We want the strain along [100] under uniaxial stress that brings the density of GaAlAs2 (P-4m2) to 4.66 g/cm³. A deviation of up to 0.01 g/cm³ is accepted. The runs use LDA, in the unnamed code. Only a fixed set of settings is allowed: -3, -1.5, 0, +1.5 and +3 %.

We start at 0 %. The result is 4.62 g/cm³. The result so far is too low. Physics gives a guide here: stretching a crystal usually lowers its density. Following it, we choose -3 % and obtain 4.69 g/cm³.

Fit a straight line to the last two points. It meets the target at about -1.7 %. So the next run is at -1.5 %, the nearest setting, and gives 4.66 g/cm³. The target is met, so the search finishes.

All of these runs are collected in the following table. They appear in the order they were carried out.

```
strain (%)  density (g/cm³)
0                      4.62
-3                     4.69
-1.5                   4.66
```